## Band gap of Ca2ZnN2 (I4/mmm) as a function of strain along [110] under uniaxial stress

The target is a band gap of 0.77 eV for Ca2ZnN2 (I4/mmm), within 0.01 eV. The setting to vary is the strain along [110] under uniaxial stress. Each run uses optB88-vdW in VASP. We can run the calculation at -2.4, -1.2, 0, +1.2 and +2.4 % only.

The calculation at 0 % comes first. It gives 0.73 eV. Too low, and one run gives no direction. A second run follows at +2.4 %. It gives 0.78 eV.

This meets the target 0.77 eV. No further runs are needed. By interpolation, the exact value of 0.77 eV lies at about +1.92 %.